We have 12 crystals that contain yttrium and want one with a maximum zone-centre phonon frequency without LO shift of 703.0 cm⁻¹, give or take 20.0 cm⁻¹. The maximum zone-centre phonon frequency without LO shift is calculated with PET-OMat-S, using UPET 0.3.1, for one crystal at a time. From earlier calculations we already know the bulk modulus of every candidate. These values are collected in the following table.

| candidate | bulk modulus (GPa) |
|---|---|
| YVO3 (cubic perovskite) | 171.3 |
| YTi2N (P6_3/mmc) | 84.6 |
| Y2MgP2Br2 (R3m) | 33.8 |
| Y2MgNiAg (Cmmm) | 60.4 |
| YGaIn3N5 (R3m) | 119.8 |
| YRu3Sn2 (P6/mmm) | 138.4 |
| YScAlN3 (P3m1) | 185.6 |
| YMgGaSnN4 (Pm) | 118.0 |
| Y2MnFeO6 (P-6m2) | 155.9 |
| Y3Pt4 (R-3) | 111.2 |
| Y3Al3In2N8 (Pm) | 129.6 |
| Y6ScAlN8 (C2/m) | 161.5 |

Earlier results for crystals that contain yttrium show that those with a higher bulk modulus mostly have a higher maximum zone-centre phonon frequency without LO shift. We use this to guide the choice.

1. Our first calculation is for YMgGaSnN4, with a result of 618.8 cm⁻¹.
2. That is too low, so we turn to a crystal with a higher bulk modulus: Y3Al3In2N8, with 129.6 GPa. It gives 688.7 cm⁻¹.

This crystal is the one we were looking for, since its result lies within the tolerance of the target.